### Target elastic constant C11 of Mo (bcc): search over the pressure

This search seeks the pressure for which the elastic constant C11 of Mo (bcc) equals 507.39 GPa within 2.00 GPa. All runs are PBEsol calculations in VASP. Only the settings 0, 2.5, 5 and 7.5 GPa are available for calculation.

Run 1 is at 0 GPa and gives 494.13 GPa.

At the starting setting, which lies at one end of the range, the value came out too low. All remaining candidates lie on one side of this setting. Of these, 5 GPa was run next. Its result is 522.67 GPa.

A straight line through the last two runs reaches the target at about 2.3 GPa. The nearest available setting is 2.5 GPa, which gives 508.56 GPa.

The deviation from 507.39 GPa is within the tolerance. In total, the search took three runs.

All runs described above are collected in the following table in chronological order.

| pressure (GPa) | C11 (GPa) |
|---|---|
| 0 | 494.13 |
| 5 | 522.67 |
| 2.5 | 508.56 |